We now ask at which number of layers the band gap of SnSeS (P6_3mc) reaches 1.277 eV, to within 0.050 eV, and we answer this with calculations using LAK in VASP. The geometries entering these calculations come from a prior relaxation with r2SCAN+D3(BJ). Here the choice is limited: a run can be performed at 1, 2, 3 and 4 layers, and at no other setting.

The search opens with a run at 1 layer, which gives 1.587 eV. The first run was made at one end of the range of settings, and its value came out too high. Only settings on one side of it are left to try, so we turn next to 2 layers, which gives 1.245 eV. At 2 layers we have 1.245 eV, close enough to 1.277 eV, and the search is complete after two runs.